Calculations with PBE, performed in the unnamed code, are used to determine the share of As replaced by P at which LiZnAs (half-Heusler) attains a Debye temperature of 413.0 K, to within 5.0 K. The set of settings at which calculations were possible is limited to 0, 25, 50, 75 and 100 %.

The starting point is 75 %, for which the calculation returns 455.8 K. As the value is too high and the direction of change is not yet known, a further calculation is performed at 25 %. It gives 397.6 K. Since the results at 25 % and 75 % bracket the target, a run is made at 50 %, which lies between them. The value obtained is 424.8 K. No setting satisfies the requirement. The target, 413.0 K, falls between the results obtained with the neighbouring settings 25 % and 50 %, and neither is within the tolerance. Setting 50 % comes nearest, with 424.8 K. Interpolating linearly between the two gives approximately 39 %.